Setting the band gap of SiO2 (P3_221) by biaxial strain in the (0001) plane

The target is a band gap of 5.791 eV for SiO2 (P3_221), within 0.007 eV. To find the biaxial strain in the (0001) plane that gives it, runs with PBEsol+D3(BJ) in GPAW 26.7.0 were made. For this search, the permitted settings are -1, 0, +1 and +2 % and no others.

Starting at 0 %, the calculation yields 5.744 eV.

The result falls short of the target. To find which way to move, a second run is made at +2 %, with 5.646 eV.

Drawing a straight line through the last two results puts the target near -1.0 %, so the next run is at -1 %. It gives 5.794 eV.

With this, the search is complete after three runs.